## Finding the right share of Hf replaced by Sn for a chosen volume per atom in HfS2 (CdI2 type)

At which share of Hf replaced by Sn does the volume per atom of HfS2 (CdI2 type) reach 23.310 Å³, give or take 0.040 Å³? Calculations with rVV10 in VASP can answer that. The choice is limited to the settings that can actually be calculated, namely 0, 25, 50, 75 and 100 %.

To begin with, a run at 0 % gives 22.657 Å³. The opening run sat at one end of the range of settings, and its value was too low. With only one direction left to explore, we move to 50 %, which produces 23.297 Å³. This meets the target of 23.310 Å³ within the tolerance, so no further runs are needed. In all, the search took two runs.